Calculations with MACE-MPA-0 (MACE 0.3.16) are used to find the biaxial strain in the (0001) plane that brings the volume per atom of SiSnC2 (P3m1) to 13.28 Å³, within 0.02 Å³. Calculations are available only at the following settings: -2.25, -1.5, -0.75 and 0 %.

The search starts at 0 %, giving 13.56 Å³. It is known that stretching a crystal usually gives it more volume. As the value so far is too high, the search moves to −1.5 %, which gives 13.28 Å³. As this is within tolerance of the target value, no further runs are needed.